Search over pressure for a target volume per atom in MnPt3 (Cu3Au type)

Sought here is the pressure that gives MnPt3 (Cu3Au type) a volume per atom of 14.181 Å³ within 0.030 Å³. The values come from PBEsol in VASP. Runs are possible only at 0, 3, 6 and 12 GPa.

With 0 GPa as the starting point, the value is 14.511 Å³. It is known that pressure lowers the volume per atom. With the current value too high, that points to 3 GPa, and the run there gives 14.343 Å³. From the last two results, a straight line suggests roughly 5.9 GPa. The nearest choice is 6 GPa, which gives 14.187 Å³. This falls within the tolerance, so the search for 14.181 Å³ ends with three runs.